# Search over biaxial strain in the (11-20) plane for a chosen mean nearest-neighbour distance of Ga2In5As3P4 (R3m)

The question is at which biaxial strain in the (11-20) plane the mean nearest-neighbour distance of Ga2In5As3P4 (R3m) reaches 2.549 Å, within 0.001 Å. This is answered by calculations with GFN1-xTB in tblite. Runs can only be performed at the following settings: 0, +1, +2 and +3 %.

Starting at +2 %, the result is 2.541 Å.

The value so far is too low. Since stretching a crystal usually moves its atoms apart, the next run uses +3 %, which gives 2.549 Å.

The target of 2.549 Å is thus met within tolerance, and the search stops here.